At which biaxial strain in the (0001) plane does the volume per atom of SiGe (P3m1) come to 23.5 Å³, within 0.1 Å³? Runs with LAK in VASP were made to find out. Only the settings 0, +1.2, +2.4 and +3.6 % were available for the runs.

The search began at 0 %, which gave 22.1 Å³. So far the value had been too low. It is known that stretching a crystal usually gives it more volume. On that basis +2.4 % was chosen next, and it gave 23.1 Å³.

A straight line through the last two runs reached the target at about +3.4 %. The nearest setting available, +3.6 %, gave 23.5 Å³. The result fell within the tolerance, and no further runs were needed.

The table below records every run in the order in which it was carried out.

```
strain (%)  volume per atom (Å³)
0                           22.1
2.4                         23.1
3.6                         23.5
```